Tuning the volume per atom of HgCl2 (Pnma) by biaxial strain in the (001) plane

For HgCl2 (Pnma), we search for the biaxial strain in the (001) plane that gives a volume per atom of 29.61 Å³ within 0.02 Å³. The runs use HSE06+D3 in VASP. Calculations are available only at -1, -0.5, 0, +0.5 and +1 %.

The first run, at 0 %, gives 29.32 Å³.

The value so far is too low. Since stretching a crystal usually gives it more volume, the next run uses +1 %. It gives 29.61 Å³.

The target is reached at +1 %, with 29.61 Å³. In total, we made two runs.